At which biaxial strain in the (0001) plane does the maximum zone-centre phonon frequency without LO shift of SiGe3 (P3m1) come to 316.3 cm⁻¹, within 1.0 cm⁻¹? We answer this with MACE-MPA-0 calculations in MACE 0.3.16. Runs are available at -1.2, 0, +1.2 and +2.4 % and at no other setting.

The first run, at 0 %, gives 329.6 cm⁻¹. The result is too high. One point does not fix the direction, so we test +1.2 %, which yields 322.2 cm⁻¹. The last two runs define a straight line that hits the target at about +2.2 %. We calculate at the nearest available setting, +2.4 %, which gives 317.0 cm⁻¹. With this the search reaches 316.3 cm⁻¹ within the tolerance and stops.